Searching crystals of three elements for a target minimum direct gap

The aim is to find, among 10 crystals of three elements, one whose minimum direct gap comes to 2.101 eV, within 0.060 eV. I ran LAK in VASP for one candidate at a time. The geometries were relaxed with PBE+D3(BJ) in a separate step before I ran these calculations.

Each candidate is listed below with its mean atomic mass, known in advance.

\begin{tabular}{lrr}
\hline
candidate & structure & mean atomic mass (u) \\
\hline
Ga3InS4 & P3m1 & 57 \\
MgGeO2 & P4mm & 32 \\
WTeSe & P6\_3mc & 130 \\
BiSbS3 & R3m & 85 \\
Ga3InSe4 & P3m1 & 80 \\
ScTaCl8 & P2 & 51 \\
SiPbCl6 & C2 & 56 \\
Ga3InTe4 & P3m1 & 104 \\
TiSn4S10 & C2/m & 56 \\
WMoS4 & Pmma & 68 \\
\hline
\end{tabular}

The choice of candidates follows earlier results for crystals of three elements: there, those whose mean atomic mass is higher mostly have a minimum direct gap that is smaller. For the first candidate, ScTaCl8, I obtained 2.532 eV. The value lies above the target, so I went on to WMoS4, whose mean atomic mass is higher (68 u). It gave 1.652 eV. A linear estimate from the last two results points to a mean atomic mass of about 59 u. Among those left, Ga3InS4 with 57 u comes closest, and its result was 2.113 eV. With this result within the tolerance, the search is over after three runs, and this is the crystal I was after.